The search covers 16 films that contain calcium, with a target ionisation energy of 6.080 eV and a tolerance of 0.100 eV. Calculations are made with PBEsol in VASP 6.6.1, one candidate at a time.

Earlier calculations give the following values of band gap for the candidates.

```
candidate       crystal structure   film  band gap (eV)
CaAlAs(11-20)                P3m1  7.9 Å          0.325
BaCaF4(11-20)                R-3m  6.2 Å          5.373
CaO(001)                rock salt  9.6 Å          2.994
CaAgSb(010)                  Pnma  4.6 Å          0.516
Ca3CdO4(110)               P4/mmm  7.1 Å          1.893
CaC2(010)                    C2/c  8.2 Å          1.907
Ca2IN(11-20)                 R-3m  3.8 Å          1.438
CaTiO3(001)                  Pnma  5.3 Å          3.049
CaMgS2(11-20)                R-3m  7.7 Å          2.300
Ca2HN(10-10)                P-3m1  9.0 Å          1.282
CaV2O6(110)                  C2/m  6.8 Å          2.860
CaPbTe2(11-20)               R-3m  9.0 Å          1.405
SrCa4S5(11-20)               R-3m  4.0 Å          2.877
CaLiN(010)                   Pnma  3.6 Å          0.228
CaCuP(11-20)             P6_3/mmc  6.0 Å          0.509
CaAgAs(11-20)            P6_3/mmc  8.8 Å          0.232
```

The choice is guided by a trend seen in earlier results for films that contain calcium: the band gap and the ionisation energy mostly rise together.

The first candidate is CaAlAs(11-20), with an ionisation energy of 3.316 eV.

This is too low, so a crystal with a larger band gap is taken next: CaTiO3(001), with 3.049 eV. It gives 6.059 eV.

The crystal sought is thus identified after two runs.